For PtIrW2 (Pmm2), the Fermi velocity is to be brought to 5.320 ×10⁵ m/s, within 0.010 ×10⁵ m/s, by choice of strain along [010] under uniaxial stress. Each run is a calculation with PBEsol in VASP. Only the following settings are available for calculation: 0, +1, +2 and +3 %.

A first calculation at 0 % returns 5.555 ×10⁵ m/s. The first run lies at a limit of the range, and its result is too high. Only one direction is left. The run at +1 % gives 5.493 ×10⁵ m/s. Fitting a straight line to the last two runs gives roughly +3.8 %. The closest setting is +3 %, where the value is 5.323 ×10⁵ m/s. The tolerance is met, so no further run is needed.

The runs described above are listed below in the order in which they were made.

| strain (%) | mean Fermi velocity (×10⁵ m/s) |
|---|---|
| 0 | 5.555 |
| 1 | 5.493 |
| 3 | 5.323 |